A search among crystals that contain iodine for a given shear modulus

We searched among 8 crystals that contain iodine for one with a shear modulus of 35.64 GPa, within 0.80 GPa, calculating the shear modulus with MACE-MPA-0 in MACE for one candidate at a time.

Values of the mean nearest-neighbour distance for all candidates are available from earlier calculations and are listed below.

```
candidate	mean nearest-neighbour distance (Å)
NaYBiI (P4/mmm)	3.17
Cs2LiGaI6 (P4/mmm)	3.10
Y4PIO4 (C2/m)	2.39
Na3LiI4 (P-43m)	2.94
CuI (zinc blende)	2.63
Cs2InAuI6 (P4/mmm)	3.20
Li4I3Br (Pm-3m)	2.97
Na12I2BrClO4 (I4/mmm)	2.54
```

Since earlier results for crystals that contain iodine show that a lower shear modulus is mostly found where the mean nearest-neighbour distance is larger, the search was directed accordingly.

The first candidate, NaYBiI, gives a shear modulus of 17.82 GPa.

As the value lies below the target, the search continued with CuI, which has a smaller mean nearest-neighbour distance of 2.63 Å and gives 13.78 GPa.

Against the rule of thumb, CuI yields a value further from the target, so the mean nearest-neighbour distance alone cannot account for the trend. We continued with the candidates still left. As the value lies below the target, the search continued with Y4PIO4, which has a smaller mean nearest-neighbour distance of 2.39 Å and gives 36.18 GPa.

This crystal is therefore the one sought, and the search ended after three runs.